The strain along [010] under uniaxial stress at which the mean nearest-neighbour distance of Pt4Si3Ge (Pmc2_1) reaches 2.434 Å, within 0.001 Å, was determined from PET-OMAD-S calculations performed with UPET 0.3.1. The available settings are restricted to -2, -1, 0, +1 and +2 %.

The search was started at -2 %, where 2.428 Å was found. The value obtained so far was too low. Since stretching a crystal usually moves its atoms apart, the search moved to 0 %, which gave 2.432 Å. The target is reached at about +1.0 % according to a straight line through the last two results. At +1 %, the closest available setting, 2.434 Å was found. The target of 2.434 Å is thus met within the tolerance, and the search was concluded after three runs.

The runs described above are summarized below in chronological order.

<table>
<tr><th>strain (%)</th><th>mean nearest-neighbour distance (Å)</th></tr>
<tr><td>-2</td><td>2.428</td></tr>
<tr><td>0</td><td>2.432</td></tr>
<tr><td>1</td><td>2.434</td></tr>
</table>